# Selection of a crystal from crystals of space group P4/mbm by its shear modulus

Target: a shear modulus of 48 GPa, within 4 GPa. Candidates: 8 crystals of space group P4/mbm. Each is calculated in turn with PBE in the unnamed code. The following table gives the volume per atom of the candidates. These values come from earlier calculations.

| candidate | volume per atom (Å³) |
|---|---|
| HfPbO3 | 14.279 |
| LiRh2Si2 | 13.641 |
| SrHfO3 | 14.028 |
| ScAlO3 | 9.629 |
| Rb2ClF | 28.995 |
| LiY2Si2 | 21.406 |
| Ca3Mg2 | 34.831 |
| MgHfO3 | 12.523 |

Earlier results for crystals of space group P4/mbm show a trend. Those with a larger volume per atom mostly have a lower shear modulus. This guides the choice of candidates. HfPbO3 is calculated first. It gives 84 GPa. The last result is too high. A crystal with a larger volume per atom is next. This is LiY2Si2, with a volume per atom of 21.406 Å³. It gives 48 GPa. This crystal is the one sought. The search ends after two runs.